## Screening bismuth-doped crystals by substitution energy

The aim is to find, among 9 bismuth-doped crystals, a crystal whose substitution energy is 0.58 eV within 0.06 eV. We use PET-OMAD-S in UPET 0.3.1 and calculate one candidate at a time.

Here are the distances to the site's neighbours of the candidates, from calculations done before.

| candidate | crystal structure | defect | mean distance to neighbours (Å) |
|---|---|---|---|
| SiC | P3m1 | Bi-doped, cell of 40 atoms | 2.132 |
| NbAu3Te4 | P-43m | Bi-doped, cell of 32 atoms | 2.788 |
| Sn3TeSe2 | P-3m1 | Bi-doped, cell of 24 atoms | 3.085 |
| PdPtGe | Pm | Bi-doped, cell of 27 atoms | 2.782 |
| SnPb3O6 | R-3 | Bi-doped, cell of 40 atoms | 2.145 |
| PdTe2 | Pa-3 | Bi-doped, cell of 24 atoms | 2.830 |
| V | bcc | Bi-doped, cell of 32 atoms | 2.725 |
| Mg2HgTe2Se | I-4m2 | Bi-doped, cell of 30 atoms | 3.014 |
| CdCu2SnSe4 | I-42m | Bi-doped, cell of 32 atoms | 2.759 |

For bismuth-doped crystals, earlier results suggest that as the distance to the site's neighbours rises, the substitution energy tends to fall. That helps in choosing which candidate to try.

We start with Bi-doped PdTe2, which gives −0.18 eV. Since the value is too low, we move to Bi-doped V, which has a smaller distance to the site's neighbours (2.725 Å). The result is 0.58 eV. This is the crystal we were after, which ends the search after two runs.